### SrCaTi2O6 (I-42m): finding the biaxial strain in the (001) plane that gives the wanted mean nearest-neighbour distance

Here we look for a biaxial strain in the (001) plane that brings the mean nearest-neighbour distance of SrCaTi2O6 (I-42m) to 2.055 Å. The tolerance is 0.001 Å. The runs use r2SCAN in the unnamed code. Keep the available settings in mind. They are -3.6, -2.4, -1.2 and 0 %, and nothing in between.

First run: at 0 %, we get 2.066 Å.

The last value was too high. Since stretching a crystal usually moves its atoms apart, the right move is toward -1.2 %. The result there is 2.055 Å.

The search ends here, after two runs, since this result meets the target within the tolerance.